Among 13 films with (0001) faces, we want one whose surface energy is 1.403 J/m², within 0.060 J/m². The surface energy is calculated for each candidate in turn, with SevenNet-l3i5+D3(BJ) in SevenNet 0.13.0. Earlier calculations give the following mean nearest-neighbour distance for each candidate.

| candidate | crystal structure | film | mean nearest-neighbour distance (Å) |
|---|---|---|---|
| In2O3(0001) | R-3c | 9.7 Å | 2.097 |
| ScInO3(0001) | R-3 | 4.8 Å | 2.030 |
| GaInO3(0001) | R-3 | 14.1 Å | 1.999 |
| SrCd2P2(0001) | P-3m1 | 14.6 Å | 2.701 |
| BeF2(0001) | P3_121 | 8.8 Å | 1.508 |
| AlGaO3(0001) | R-3 | 8.9 Å | 1.861 |
| Ge3N4(0001) | P6_3/m | 7.7 Å | 1.806 |
| Al2O3(0001) | R-3c | 8.7 Å | 1.797 |
| La2O3(0001) | P-3m1 | 6.2 Å | 2.422 |
| Si3N4(0001) | P6_3/m | 7.3 Å | 1.677 |
| SiO2(0001) | P3_121 | 5.5 Å | 1.580 |
| Y2O3(0001) | R-3c | 7.5 Å | 2.168 |
| Ga2O3(0001) | R-3c | 6.7 Å | 1.876 |

Within films with (0001) faces, the surface energy is mostly lower when the mean nearest-neighbour distance is larger, based on earlier results. We lean on that here. For the first candidate, In2O3(0001), the surface energy is 1.298 J/m². Below target, so on to ScInO3(0001), where the mean nearest-neighbour distance is smaller (2.030 Å). It gives 1.421 J/m². That matches the target of 1.403 J/m², and the search ends with this crystal.